Question: which share of Ge replaced by Li gives Ge (diamond) a distance to the site's neighbours of 2.7599 Å, within 0.0100 Å? It is answered by runs with HSE06 in the unnamed plane-wave code. Runs can be done only at 0, 1.85, 3.12 and 6.25 %.

Run one is made at 3.12 % and gives 2.4900 Å. The result lies below the target. To find the direction, a second run is made at 0 %: 2.4617 Å. Wrong direction: the value moved away from the target, so 6.25 % is tried on the other side and gives 2.7564 Å. The search therefore ends here, after three runs, with a result close enough to 2.7599 Å.